This search aimed to find the share of Be replaced by Mg that brings the band gap of BeTe (zinc blende) to 3.014 eV, within 0.080 eV. All runs used HSE06 in VASP 6.6.1. We did not relax the structures again. They had been relaxed earlier with r2SCAN. Only the settings 0, 25, 75 and 100 % were available for the runs.

The search began at 25 %. The result was 2.851 eV.

Too low. With only one point the direction was unclear, so we ran a second calculation at 0 %, which gave 2.697 eV.

From a linear estimate through the last two runs, the target lay at about 51 %. We ran the nearest available setting, 75 %, and got 3.228 eV.

The search ended without a match. The target of 3.014 eV lay between the results for 25 % and 75 %, which are adjacent settings, yet both missed the tolerance. 25 % came closest at 2.851 eV. Linear interpolation put the target at about 47 %.

The runs described above are collected in the following table, in the order they were made.

```json
[
  {"share replaced (%)": 25, "band gap (eV)": 2.851},
  {"share replaced (%)": 0, "band gap (eV)": 2.697},
  {"share replaced (%)": 75, "band gap (eV)": 3.228}
]
```